### A wanted band gap among crystals that contain lead

Target: a band gap of 4.9 eV, tolerance 0.1 eV, among 9 crystals that contain lead. The calculations use LDA (VWN) in FLEUR MaX-R8.1 and treat one candidate at a time. These calculations use structures relaxed earlier with PBE.

Already known for each candidate is the mean atomic mass, listed here:

| candidate | structure | mean atomic mass (u) |
|---|---|---|
| ZrHfPb2O6 | P4/mmm | 78 |
| Ca3PbF8 | Pm-3m | 40 |
| SnPb3S4 | P4/mmm | 109 |
| Pb3SeS2 | Imm2 | 127 |
| Ta6GaPb | Pm-3 | 170 |
| SnPbTe2 | R-3m | 145 |
| Ru3PbO8 | Cmmm | 53 |
| PbSnS2 | R-3m | 98 |
| Ti2SnPbO6 | P4/mmm | 52 |

In crystals that contain lead, a higher mean atomic mass usually comes with a smaller band gap, according to earlier results. The search relies on this.

The first calculation treats SnPbTe2 and yields 0.4 eV. The result stays under the target. The next candidate, Ca3PbF8, has a lower mean atomic mass (40 u) and gives 4.9 eV. The value falls within the tolerance, which makes this the crystal the search looks for.